Setting the biaxial strain in the (001) plane to match a wanted volume per atom for Sr2MnHgO4 (P4/mmm)

Goal of this workflow: a volume per atom of 18.068 Å³ (within 0.060 Å³) for Sr2MnHgO4 (P4/mmm), reached by adjusting the biaxial strain in the (001) plane. Each run is a PBE calculation in VASP. Only the following settings are available for runs: 0, +1.5, +3 and +4.5 %.

To begin, we calculate at 0 %. The result is 17.669 Å³.

Running +3 % next gives 18.453 Å³. This setting was chosen because the value was too low and stretching a crystal usually gives it more volume.

The last two results, joined by a straight line, point to about +1.5 %. Running at the nearest available setting, +1.5 %, gives 18.055 Å³.

This meets the target within the tolerance. The search took three runs in total.